A target minimum direct gap among crystals that contain hydrogen

There are 10 crystals that contain hydrogen to choose from. We look for one with a minimum direct gap of 3.448 eV, within 0.200 eV, calculating one candidate at a time with PBEsol in GPAW 26.7.0. The crystal structures had been relaxed beforehand with a different method, r2SCAN. The mean atomic mass of every candidate is already known. The table lists it.

| candidate | mean atomic mass (u) |
|---|---|
| PbHBrO (Pnma) | 76.0 |
| InHO2 (Pmn2_1) | 37.0 |
| BaSbH (R3m) | 86.7 |
| ZnBe2H6 (C222) | 9.9 |
| CaH2 (rutile) | 14.0 |
| SnP2H5CI3 (Amm2) | 48.2 |
| CaH2 (Pnma) | 14.0 |
| BaPH (R3m) | 56.4 |
| NaHSO4 (P2_1/c) | 17.2 |
| MgHF (P4/nmm) | 14.8 |

Among crystals that contain hydrogen, a higher mean atomic mass has in earlier results mostly gone together with a smaller minimum direct gap. The search draws on this tendency.

The search starts with InHO2. The result is 1.898 eV. The value lies below the target. A lower mean atomic mass is called for, and CaH2 (Pnma), at 14.0 u, gives 3.565 eV. This lies within the tolerance. This crystal is the one that was sought.